Which pressure gives Cu2Ag3AuSn2 (Amm2) a change in volume per atom of −9.630 %, within 0.400 %? We address this with PBEsol calculations in GPAW 26.7.0. Calculations are available only at 5, 10, 15 and 20 GPa.

Our first run uses 10 GPa and returns −7.123 %.

The result lies above the target. A second run at 5 GPa is needed to find the direction. It yields −4.000 %.

We draw a straight line through the last two results. It reaches the target at about 14.0 GPa. At 15 GPa, the nearest option, we obtain −9.705 %.

With this result inside the tolerance, the search stops.